At which biaxial strain in the (010) plane does the effective hole mass of NaO (Immm) reach 2.841 mₑ, within 0.009 mₑ? PBE calculations in Quantum ESPRESSO answer this. The answer is limited to the computed settings, which are -3.6, -2.4, -1.2 and 0 %.

The first run, at 0 %, gives 2.901 mₑ. Because the first run, at the end of the range, gave too high a value, all remaining candidates lie on one side. The next is -2.4 %, with a result of 2.768 mₑ.

The last two results, joined by a straight line, point to about -1.1 %. At -1.2 %, the nearest setting, the result is 2.845 mₑ. This value is close enough to 2.841 mₑ, so no further runs are needed. Total: three runs.

In the following table, the runs are listed in the order in which they were carried out.

```
strain (%)  hole mass (mₑ)
0                    2.901
-2.4                 2.768
-1.2                 2.845
```